For NiMoP2 (P6_3/mmc), the question was at which thickness of a film with (10-10) faces its mean nearest-neighbour distance would equal 2.3237 Å, to within 0.0010 Å. Runs with PBE in the unnamed code were made to answer it. The calculations were restricted to the settings 5.8, 8.7, 11.6 and 14.5 Å, and no other values were accessible.

Starting at 8.7 Å, the first result was 2.3166 Å. Too low a value had been obtained, and with only one run the direction was unclear. At 14.5 Å, the second run gave 2.3242 Å. This was within the tolerance, and the search ended there.